# Matching a wanted band gap among crystals of space group Cm

The task: find, among 9 crystals of space group Cm, a crystal whose band gap comes within 0.04 eV of 0.93 eV. GPAW 26.7.0 computes one candidate after the other with PBE. The structures come from an earlier relaxation with r2SCAN+D3(BJ). We already know the mean atomic mass for all candidates. Here are the values.

| candidate | mean atomic mass (u) |
|---|---|
| WMoS4 | 68 |
| Ta2W2TeSe7 | 117 |
| In4TeSe2S | 97 |
| ZrHf3Te3Se3S2 | 109 |
| ZrHf3Se3S5 | 85 |
| ZrHf3Te5Se3 | 125 |
| WMo3Se2S6 | 68 |
| TiPt2Se4S2 | 91 |
| W4SeS7 | 87 |

In earlier results for crystals of space group Cm, candidates whose mean atomic mass is higher mostly have a band gap that is smaller. This guides which one the search tries.

1. For ZrHf3Se3S5, the first candidate, the calculation returns 0.49 eV.
2. Since the value lies below the target, we choose WMoS4 for its lower mean atomic mass, 68 u. Its result is 0.95 eV.

This is the crystal the search is after, found after two runs.